## Search among crystals of space group I-4m2 that contain silicon for a crystal with a specified maximum zone-centre phonon frequency without LO shift

Among 10 crystals of space group I-4m2 that contain silicon, the aim was to find one with a maximum zone-centre phonon frequency without LO shift of 453 cm⁻¹ within 20 cm⁻¹. The maximum zone-centre phonon frequency without LO shift was calculated for one candidate at a time with SevenNet-0 in SevenNet 0.13.0.

The bulk modulus of each candidate, known from earlier calculations, is listed below.

| candidate | bulk modulus (GPa) |
|---|---|
| LuMnCoSi2 | 145.63 |
| ZrPtRuSi2 | 184.59 |
| NbSi2BiO8 | 183.38 |
| ZrCoRuSi2 | 179.03 |
| YTaSiGeO8 | 181.86 |
| Zr2SiGeO8 | 192.81 |
| Si2Ge3Sn | 57.50 |
| LaTaSiGeO8 | 162.17 |
| Hf2SiSnO8 | 195.38 |
| NiPtSi | 183.61 |

Earlier results for crystals of space group I-4m2 that contain silicon had shown a tendency for those with a higher bulk modulus to have a higher maximum zone-centre phonon frequency without LO shift as well, and the search made use of this.

1. The search began with ZrPtRuSi2, which gave 495 cm⁻¹.
2. The result was too high, so a crystal with a lower bulk modulus was chosen next: ZrCoRuSi2, with a bulk modulus of 179.03 GPa. It gave 463 cm⁻¹.

This value agreed with the target of 453 cm⁻¹ within the tolerance, and the crystal was taken as the one sought.